Matching a wanted Debye temperature within crystals of space group P1

One candidate at a time, PBEsol calculations in VASP give the Debye temperature of 11 crystals of space group P1, until one reaches 467.21 K within 20.00 K. The table lists the mean nearest-neighbour distance of every candidate, taken from earlier calculations.

```
candidate     mean nearest-neighbour distance (Å)
TiSiGeSnO8                                   1.72
SiGe3N4O2                                    1.73
Be2SiSnSbAs3                                 2.33
PdPt3Te7Se                                   2.66
Al3In2BN6                                    1.81
Ti3GeN4O2                                    1.82
Ta2SbAsO8                                    1.91
ScInSiGeO7                                   1.76
Mg2AsP7                                      2.28
YAl2Ga2InN6                                  1.95
Al3InB2N6                                    1.71
```

Previous work on crystals of space group P1 shows that their mean nearest-neighbour distances and Debye temperatures mostly move in opposite directions, which guides the selection. For Al3InB2N6, calculated first, the result is 876.41 K. The last value is too high. A larger mean nearest-neighbour distance points to Mg2AsP7, at 2.28 Å, which gives 430.27 K. Too low. The next candidate should have a smaller mean nearest-neighbour distance, so we take YAl2Ga2InN6 (1.95 Å). Its result is 544.44 K. No crystal meeting the condition was found in three runs. Taken together with the guiding rule, the results narrow the wanted mean nearest-neighbour distance to the interval between 1.95 Å and 2.28 Å. The untried candidates all lie outside it, so the search ends. The closest value obtained was 430.27 K, for Mg2AsP7.